We searched 10 crystals of space group R-3m that contain bromine for one with a band gap of 1.36 eV, within 0.10 eV, computing the band gap of each candidate in turn with r2SCAN in GPAW. The volume per atom of every candidate is available from earlier calculations and is collected here.

| candidate | volume per atom (Å³) |
|---|---|
| Cs2BrCl | 45.717 |
| Zn2SbBr | 23.514 |
| Cu2H3BrO3 | 11.107 |
| NaCuBr2 | 22.473 |
| Zn2BiBr | 24.853 |
| Ba2BrN | 29.680 |
| Zn2PBr | 19.206 |
| NaAgBr2 | 25.368 |
| Zn2AsBr | 20.478 |
| NaAuBr2 | 25.389 |

Earlier results for crystals of space group R-3m that contain bromine show that those with a larger volume per atom mostly have a larger band gap, which guides the choice among these candidates. For Zn2AsBr, the first candidate, the band gap is 0.00 eV. The result is under the target, so the next choice was Ba2BrN, with its larger volume per atom of 29.680 Å³. It gives 1.32 eV. The target, 1.36 eV, is thus matched within the tolerance, and the search ends with this crystal after two runs.